To find the biaxial strain in the (001) plane that brings the volume per atom of Si2GeSn3N8 (Pm) to 13.270 Å³ (within 0.020 Å³), a series of PET-OMAD-S calculations was run in UPET 0.3.1. Only the following settings can be checked: -2.25, -1.5, -0.75 and 0 %.

The first run, at -0.75 %, gives 13.515 Å³. So far the value is too high, and stretching a crystal usually gives it more volume. On that basis -2.25 % is next. Outcome: 13.261 Å³. That is within tolerance of the target, so the search stops here. For reference, interpolation gives about -2.197 % as the setting for exactly 13.270 Å³.